This section determines the biaxial strain in the (001) plane at which WB (I4_1/amd) attains an in-plane stress of 9.8 GPa, within 1.0 GPa, using PBEsol calculations carried out in VASP. Calculations are available at -1.6, -0.8, +0.8 and +1.6 % and at no other settings.

At +0.8 %, the starting point, the result is 4.9 GPa.

It is known that more stretching needs more tensile stress. Given a value that is too low, the search turns to +1.6 %, where the result is 9.7 GPa.

Since this falls within the tolerance, the search is complete.